At which share of Sn replaced by Ge does the mean nearest-neighbour distance of Sn4Se3S5 (Cm) reach 2.48 Å? We allow a tolerance of 0.01 Å and find the answer with PBEsol calculations in VASP. To answer this, we work with a short list of settings: 0, 25, 50, 75 and 100 %. No other settings can be used for the runs.

The search starts at 100 %, where the result is 2.44 Å. A value that is too low at an extreme setting narrows the search a good deal: only the settings on one side are left. Following this, we move on to 75 %. The calculation gives 2.46 Å.

A straight line through the last two runs reaches the target at about 50 %. The nearest setting available is 50 %, and it gives 2.48 Å. Because this is within the tolerance, the search is finished after three runs.